The target is a density of 12.3 g/cm³, within 0.3 g/cm³. There are 12 crystals that contain niobium to choose from. Each is calculated in turn with PBEsol in the unnamed plane-wave code.

The table below gives the mean atomic mass of each candidate, which is already known.

<table>
<tr><th>candidate</th><th>structure</th><th>mean atomic mass (u)</th></tr>
<tr><td>Hf2TiNbN2</td><td>Amm2</td><td>87.63</td></tr>
<tr><td>Nb3CN2</td><td>I4/mmm</td><td>53.12</td></tr>
<tr><td>Nb2W</td><td>P-3m1</td><td>123.22</td></tr>
<tr><td>Hf2NbVO8</td><td>I-4</td><td>52.40</td></tr>
<tr><td>BaMg3Nb2Al2O12</td><td>I4mm</td><td>32.10</td></tr>
<tr><td>LaYNb2O8</td><td>C2</td><td>45.13</td></tr>
<tr><td>Nb3Co6AgW3</td><td>Cm</td><td>99.36</td></tr>
<tr><td>Zr3NbN4</td><td>Pm-3m</td><td>52.83</td></tr>
<tr><td>NbCoRu</td><td>Imma</td><td>84.30</td></tr>
<tr><td>MgNbPt2</td><td>P4/mmm</td><td>126.84</td></tr>
<tr><td>Ce2NbVO8</td><td>I-4</td><td>46.01</td></tr>
<tr><td>Nb2TeC</td><td>Imm2</td><td>81.36</td></tr>
</table>

We choose candidates using a trend in earlier results for crystals that contain niobium. In these, the density is mostly higher when the mean atomic mass is higher.

We start with MgNbPt2, which gives 13.5 g/cm³. This is too high, so the next candidate has a lower mean atomic mass: Nb2W, with 123.22 u. It gives 12.2 g/cm³. This matches the target of 12.3 g/cm³. The search stops with this crystal.